# Selection of crystals that contain aluminium by Fermi velocity

The search seeks, among 11 crystals that contain aluminium, one with a Fermi velocity of 5.391 ×10⁵ m/s to within 0.300 ×10⁵ m/s, calculating each candidate in turn with WC in SIESTA. Earlier calculations give the following mean nearest-neighbour distances for the candidates.

```
candidate,mean nearest-neighbour distance (Å)
AlIn3 (P4/mmm),3.133
AlCo (CsCl type),2.453
Al3Rh (P4/mmm),2.650
AlRu (CsCl type),2.586
TaAl (WC type),2.852
Ti2AlMo (P4/mmm),2.718
TiAlNi2 (Heusler),2.530
AlCu2Ru (F-43m),2.537
Al3In (Cmmm),2.961
TaAlRhRu (P4mm),2.620
AlPd (CsCl type),2.648
```

Among crystals that contain aluminium, a larger mean nearest-neighbour distance has mostly gone with a higher Fermi velocity in earlier results. The choice of candidates follows this rule. Starting with TaAl, the result is 5.954 ×10⁵ m/s. Too high, so the search turns to a smaller mean nearest-neighbour distance, choosing Al3Rh (2.650 Å), which gives 7.268 ×10⁵ m/s. With Al3Rh the result moved away from the target, so mean nearest-neighbour distance is an imperfect guide. To lower the result, TiAlNi2, with a smaller mean nearest-neighbour distance of 2.530 Å, is calculated next: 3.090 ×10⁵ m/s. A straight line through the last two results puts the target at a mean nearest-neighbour distance of about 2.596 Å. Of those left, AlRu comes nearest (2.586 Å) and gives 5.562 ×10⁵ m/s. The search ends here, as this crystal fulfils the requirement.